For SrAgOF (P4/nmm), the pressure that gives a lattice parameter a of 3.7982 Å within 0.0050 Å is determined with PBE, using VASP 6.6.1. The available settings are limited to 0, 2, 4 and 8 GPa.

A value of 3.8330 Å results from the initial run at 0 GPa.

The value obtained so far is too high. Since pressure usually shortens the lattice parameters, 4 GPa was run next, and 3.7732 Å was obtained.

A straight-line estimate through the last two points gives about 2.3 GPa. The nearest available setting is 2 GPa, and it yields 3.8011 Å.

The target of 3.7982 Å is thereby met within the tolerance. No further runs are needed.